Matching a wanted effective hole mass within crystals of space group C2

Among 8 crystals of space group C2, we look for one with an effective hole mass of 0.9 mₑ, within 0.1 mₑ. Each candidate is calculated in turn with WC in SIESTA 5.4.2. The geometries come from an earlier relaxation with PBEsol.

Earlier calculations give the band gap of each candidate:

```
candidate    band gap (eV)
Ge2CO6                 3.6
AlGa2As2P              1.3
LaYNb2O8               3.5
LuScSi2O7              4.7
LuSc5Ta2O14            3.3
Si2Se3S                2.4
Sn2Se3S                1.2
Al2In2S5O              0.7
```

Within crystals of space group C2, earlier results link a larger band gap to a larger effective hole mass in most cases. This points the search to the next candidate.

The first candidate is LuScSi2O7, with an effective hole mass of 3.0 mₑ. The result is above the target. We turn to Si2Se3S, whose band gap is smaller at 2.4 eV, and obtain 0.9 mₑ. The result for Si2Se3S, 0.9 mₑ, meets the target of 0.9 mₑ after two runs.